The question is which of 13 crystals of space group P3m1 reaches a shear modulus of 37.1 GPa within 1.0 GPa. Each candidate gets its own PET-OMat-S+D3(BJ) calculation in UPET 0.3.1. From earlier calculations I already have the mean nearest-neighbour distance for every candidate, listed below.

| candidate | mean nearest-neighbour distance (Å) |
|---|---|
| AlGa2In3Sb6 | 2.718 |
| Al2GaSb2P | 2.506 |
| Zn4Te3Se | 2.566 |
| Si6GeSn5 | 2.485 |
| GaIn5P6 | 2.499 |
| MgZnCd2Te4 | 2.740 |
| Ga4In4Se5S3 | 2.526 |
| Al3As2P | 2.406 |
| Al2AsP | 2.388 |
| MgZn2CdSe4 | 2.492 |
| Sc2Ga3InN6 | 2.184 |
| Mg4Te3Se | 2.691 |
| AlGa2In3As6 | 2.520 |

The choice is guided by earlier results for crystals of space group P3m1, where a larger mean nearest-neighbour distance has mostly come with a lower shear modulus.

The first candidate is GaIn5P6, and its shear modulus comes out as 31.7 GPa. The value falls short, so the next candidate is Si6GeSn5, with the smaller mean nearest-neighbour distance of 2.485 Å. I get 34.4 GPa. That is too low, so I take a crystal with a smaller mean nearest-neighbour distance: Al3As2P, with 2.406 Å. It gives 41.2 GPa. After three runs, I have not found a suitable crystal. The results and the search rule place the wanted mean nearest-neighbour distance between 2.406 Å and 2.485 Å, and no remaining candidate lies there. Si6GeSn5 came closest, with 34.4 GPa.